Finding a target bulk modulus among crystals that contain phosphorus

Among 13 crystals that contain phosphorus, I searched for one with a bulk modulus within 0.5 GPa of 85.4 GPa, calculating the candidates one at a time with MACE-MPA-0+D3(BJ) in MACE 0.3.16.

The following table shows, for every candidate, the formation energy known from earlier calculations.

| candidate | formation energy (eV/atom) |
|---|---|
| MgCdGe2P4 (I-4) | -0.1836 |
| Zn2Sn2AsP3 (C2) | -0.1645 |
| Ga6SbAsP4 (Cm) | -0.3369 |
| In7As2P3N2 (Cm) | -0.0607 |
| Al3In2As4P (Imm2) | -0.3259 |
| SrAgPO4 (Cmcm) | -2.3691 |
| Al2Ga5InSb2P6 (Pm) | -0.2814 |
| Al4GaSb4P (R3m) | -0.1373 |
| AlInBAs2P (C222_1) | -0.0274 |
| Zn2Sn2As3P (C2) | -0.1555 |
| ZnSnAsP (I2_12_12_1) | -0.1553 |
| Hg2GeSnAsP3 (P1) | 0.0562 |
| InP (wurtzite) | -0.1740 |

I relied on a trend seen in earlier results for crystals that contain phosphorus: where the formation energy is higher, the bulk modulus mostly falls.

A first run for Zn2Sn2As3P gives 71.7 GPa. The result lies below the target, so the next candidate was SrAgPO4, with a lower formation energy of -2.3691 eV/atom. Its result is 85.2 GPa. This crystal is the one I was looking for.